**Tuning the mean nearest-neighbour distance of Ge8Se5S3 (C2/m) through the pressure**

To find the pressure at which Ge8Se5S3 (C2/m) attains a mean nearest-neighbour distance of 2.7506 Å, within 0.0010 Å, we performed a series of PET-OMat-S calculations with UPET 0.3.1. Since runs are possible only at 0, 0.5, 1 and 1.5 GPa, the answer is restricted to these values.

An initial calculation at 0 GPa yields 2.7661 Å. It is known that pressure usually brings the atoms closer together. As the current result was too high, this pointed to 0.5 GPa as the next setting, and the run there gave 2.7582 Å. From a linear estimate through the previous two runs, the target should lie at about 0.98 GPa. The closest setting that can be used is 1 GPa, and it gives 2.7506 Å. This is close enough to the target of 2.7506 Å to fall within the tolerance, which ended the search.